Search among 9 crystals that contain titanium for an elastic constant C33 of 598.2 GPa within 20.0 GPa, calculating one candidate at a time with PBEsol in the unnamed plane-wave code. Earlier calculations give the formation energy of each candidate:

<table>
<tr><th>candidate</th><th>structure</th><th>formation energy (eV/atom)</th></tr>
<tr><td>TiCuAg</td><td>P3m1</td><td>0.10</td></tr>
<tr><td>TiMo2B6</td><td>R-3m</td><td>-0.63</td></tr>
<tr><td>TiMoSiC</td><td>P6_3mc</td><td>-0.63</td></tr>
<tr><td>TiAgRuW</td><td>P4mm</td><td>0.03</td></tr>
<tr><td>TiAlW2</td><td>P4/mmm</td><td>0.05</td></tr>
<tr><td>TiCrSb2</td><td>P-3m1</td><td>-0.19</td></tr>
<tr><td>TiCu</td><td>P3m1</td><td>0.10</td></tr>
<tr><td>ZrHfTi2N4</td><td>I-4m2</td><td>-1.87</td></tr>
<tr><td>Ti2Ta2VC5</td><td>R-3m</td><td>-0.76</td></tr>
</table>

Among crystals that contain titanium, a higher formation energy has mostly gone with a lower elastic constant C33 in earlier results. The choice follows this.

Run 1 is TiAgRuW, with elastic constant C33 at 171.4 GPa. That is too low, so the next candidate has a lower formation energy: ZrHfTi2N4, with -1.87 eV/atom. It gives 595.7 GPa. That meets the target. The search ends with this crystal after two runs.